Using PBEsol in GPAW, candidates from 9 crystals of space group P2_1/m are calculated in turn to find a minimum direct gap of 1.5 eV, within 0.1 eV. Mean nearest-neighbour distance of each candidate, from earlier calculations:

| candidate | mean nearest-neighbour distance (Å) |
|---|---|
| SiGe | 2.378 |
| AgBi2S3Br | 2.716 |
| AgBi2S3Cl | 2.689 |
| KHS | 1.875 |
| Pb3TeSe2 | 3.077 |
| BaTeO3 | 2.045 |
| InBiS3 | 2.636 |
| GeSn2N4 | 1.926 |
| BaSeO3 | 1.925 |

Among crystals of space group P2_1/m, a larger mean nearest-neighbour distance has mostly gone with a smaller minimum direct gap in earlier results, so that guides which candidate to try.

The first candidate is Pb3TeSe2. Its minimum direct gap comes out as 0.3 eV. That is below the target, so the next candidate should have a smaller mean nearest-neighbour distance: InBiS3, whose mean nearest-neighbour distance is 2.636 Å. It gives 1.5 eV. That matches the target of 1.5 eV within the tolerance. Search done after two runs.